Among 13 boron interstitials, we are looking for one with a defect formation energy of 0.88 eV, within 0.10 eV. We compute the defect formation energy for one crystal after another, using SevenNet-l3i5 in SevenNet 0.13.0.

The table below lists the maximum shift of a host atom for each candidate, taken from earlier calculations.

| candidate | crystal structure | defect | max. shift of a host atom (Å) |
|---|---|---|---|
| Ti3PtSi4 | Pm | B interstitial, cell of 33 atoms | 1.283 |
| La5Bi3 | P6_3/mcm | B interstitial, cell of 33 atoms | 0.187 |
| Ni | I4/mmm | B interstitial, +1.5% biaxial strain in the (001) plane, cell of 28 atoms | 0.131 |
| Cu4Pd | I4/m | B interstitial, cell of 31 atoms | 0.173 |
| ScSe | NiAs type | B interstitial, cell of 37 atoms | 0.279 |
| TaMoN | P4/nmm | B interstitial, cell of 25 atoms | 0.409 |
| LaYCu2Sb4 | P4mm | B interstitial, cell of 33 atoms | 0.313 |
| Cu | P6_3/mmc | B interstitial, cell of 37 atoms | 0.166 |
| EuB6 | Pm-3m | B interstitial, cell of 29 atoms | 0.769 |
| Al4Ga | C2/m | B interstitial, cell of 36 atoms | 0.148 |
| NbP2 | C2/m | B interstitial, cell of 37 atoms | 0.462 |
| FeNi | P4/mmm | B interstitial, cell of 33 atoms | 0.120 |
| Zr5Al2C3 | R-3m | B interstitial, cell of 31 atoms | 0.095 |

To choose the next candidate, we lean on earlier results for boron interstitials, which show that those with a larger maximum shift of a host atom mostly have a higher defect formation energy.

Our first choice is the B interstitial in Al4Ga, and we get 0.67 eV.

As the result falls short of the target, the B interstitial in La5Bi3, with a larger maximum shift of a host atom of 0.187 Å, is calculated next and gives -0.20 eV.

The B interstitial in La5Bi3 doesn't follow the rule of thumb, since its result lies further from the target. So there is more to it than the maximum shift of a host atom. As the result falls short of the target, the B interstitial in NbP2, with a larger maximum shift of a host atom of 0.462 Å, is calculated next and gives 0.84 eV.

This is the one, so we stop the search here.